Among 9 crystals that contain manganese, which one has a maximum atomic spin moment of 1.303 μB to within 0.080 μB? I find out by calculating candidates one by one with optB88-vdW, in VASP 6.6.1. The structures used here had been relaxed beforehand with PBE, not with the method of the calculations themselves. Earlier calculations give the following values of density of states near the Fermi level for the candidates.

```
candidate,DOS within 0.2 eV of the Fermi level (states/eV per atom)
MnCoNi5Pt (Pmmm),1.31
Mn2Ni5 (Immm),1.10
MnAl4Ag (I4/mmm),0.42
MnAl4Cu (I422),0.40
MnFe2Co (Imm2),1.05
MnAl4Au (I422),0.43
Mn6AlGaC2 (Fm-3m),0.76
MnCoRu2 (Imm2),1.25
MnCoNi2 (F-43m),1.56
```

Earlier results for crystals that contain manganese show that those with a higher density of states near the Fermi level mostly have a larger maximum atomic spin moment, and I use this to guide the choice.

MnFe2Co comes first and gives 2.282 μB. Too high. I therefore pick MnAl4Au, whose density of states near the Fermi level is lower at 0.43 states/eV per atom, and obtain 2.006 μB. To bring the value down I take MnAl4Cu, whose density of states near the Fermi level of 0.40 states/eV per atom is lower. It yields 1.149 μB. That is too low, so I turn to a crystal with a higher density of states near the Fermi level: MnAl4Ag, whose density of states near the Fermi level is 0.42 states/eV per atom. It gives 1.311 μB. The search is complete after four runs, since this is the crystal sought.